Target band gap among crystals that contain sulfur

The question is which of 12 crystals that contain sulfur has a band gap of 0.69 eV, within 0.06 eV. The band gap is calculated for one candidate at a time with RPBE+D3 in GPAW. The crystal structures had been relaxed with PBEsol before these calculations. Already available for all candidates is the mean atomic mass, as listed below.

```
candidate   structure  mean atomic mass (u)
ZnHg2Te2S        Imm2                125.64
SICl              R-3                 64.80
GaInCu2S4         I-4                 54.98
Cu4BiAs3S4         Pm                 68.01
MgHg2Te2S        Imm2                118.79
Ce2TeS         P4/mmm                109.97
BeHg2Te2S        Imm2                116.24
CdSiCS           P3m1                 46.14
Ba3SO2         I4/mmm                 79.34
CdHg2Te2S        Imm2                133.47
CdZnS2            R3m                 60.48
InAg7S4          C2/m                 83.18
```

Among crystals that contain sulfur, a higher mean atomic mass has mostly been found together with a smaller band gap in earlier results. The choice of the next candidate was guided by this.

First, SICl is tried, giving 1.35 eV. The value lies above the target, and a candidate with a higher mean atomic mass is taken: InAg7S4 (83.18 u), which gives 0.65 eV. With this, the sought crystal is found, and no further candidates were calculated.